# Which of the crystals that contain indium has the wanted band gap

The task is to find, among 15 crystals that contain indium, one whose band gap is 0.72 eV, within 0.08 eV. I calculate candidates one by one with vdW-DF-cx in SIESTA 5.4.2. Earlier calculations give the volume per atom for each candidate, listed below.

\begin{tabular}{lr}
\hline
candidate & volume per atom (Å³) \\
\hline
InTe (R3m) & 35.833 \\
InGaZnO4 (R3m) & 12.004 \\
In4AsP3 (Amm2) & 26.881 \\
InCuAgRh (Pmmm) & 15.492 \\
Al2InNi (P2/m) & 16.595 \\
AlInO3 (R-3c) & 10.115 \\
BaIn (CsCl type) & 37.182 \\
Li2InNi (F-43m) & 14.891 \\
AlGaIn2O6 (R3) & 10.848 \\
In3SbTe6 (R3m) & 31.491 \\
InS (P6\_3/mmc) & 26.366 \\
In2B3N5 (Fmm2) & 11.294 \\
In2Ge (antifluorite) & 26.915 \\
InCoNi (P3m1) & 14.283 \\
In4AsP3 (P-43m) & 26.879 \\
\hline
\end{tabular}

Among crystals that contain indium, a larger volume per atom mostly goes with a smaller band gap, according to earlier results. That guides which candidate I try. The first candidate is In3SbTe6, with a band gap of 0.00 eV. The value is too low. Next is InS, with a smaller volume per atom of 26.366 Å³, and it gives 0.74 eV. That does it: InS gives 0.74 eV, within range of 0.72 eV.